**Searching crystals of space group P-6m2 for a given elastic constant C12**

We search 11 crystals of space group P-6m2 for an elastic constant C12 of 32 GPa, allowing 2 GPa. The candidates are calculated one after another with PET-MAD-S 1.6+D3(BJ), using UPET 0.3.1.

We begin from earlier calculations, which give the following formation energy for the candidates.

| candidate | formation energy (eV/atom) |
|---|---|
| MgZnPF | -1.499 |
| Ga2SeS | -0.757 |
| Al4Se3S | -0.864 |
| WTeSe | -0.330 |
| WMoSe2S2 | -0.871 |
| Y4As2S3 | -1.950 |
| InSe | -0.670 |
| GaInTeSe | -0.557 |
| GaInSeS | -0.696 |
| MgZnSe2 | -1.022 |
| Y5AlP6 | -1.348 |

Among crystals of space group P-6m2, a higher formation energy mostly goes with a lower elastic constant C12, according to earlier results. We use this to choose the next candidate.

First, Y5AlP6 is calculated. The result is 83 GPa. To bring the value down, we pick a crystal whose formation energy is higher: GaInTeSe, at -0.557 eV/atom. The result is 21 GPa. From a straight line through the two latest results, we expect the target near a formation energy of -0.697 eV/atom. The nearest remaining candidate is GaInSeS, with -0.696 eV/atom, which gives 28 GPa. The linear estimate from the last two results is a formation energy of about -0.775 eV/atom. Of the crystals left, Ga2SeS, at -0.757 eV/atom, is nearest, and it gives 31 GPa. This crystal meets the target of 32 GPa within the tolerance, so it is the one we wanted.